Task: find the thickness of a film with (001) faces at which MgO (rock salt) has a band gap of 3.636 eV, within 0.009 eV. The runs use PBEsol in GPAW 26.7.0. The choice of setting is limited to 6.3, 8.4, 10.5 and 12.6 Å.

The calculation at 12.6 Å comes first. It gives 3.712 eV. The first value was too high, and it came from an end setting. Only one direction is open. The next run uses 8.4 Å and gives 3.631 eV. This meets the target 3.636 eV. No further runs are needed.